For Zr2Ag (I4/mmm), which pressure brings the Drude plasma energy to 4.28 eV? We accept a result within 0.02 eV. Calculations are done with PBEsol, using VASP. Runs are possible only at 0, 1.5, 3, 4.5 and 6 GPa.

The first run is at 0 GPa. It gives 4.19 eV. As the first run was made at an end of the range and fell short, there is just one direction left to explore. Trying 3 GPa gives 4.38 eV. Draw a straight line through the last two points. It hits the target near 1.4 GPa. The next run is at 1.5 GPa and gives 4.29 eV. Close enough. The search stops after three runs.

Below are all the runs from above. They appear in the order in which they were made.

```
pressure (GPa),Drude plasma energy (eV)
0,4.19
3,4.38
1.5,4.29
```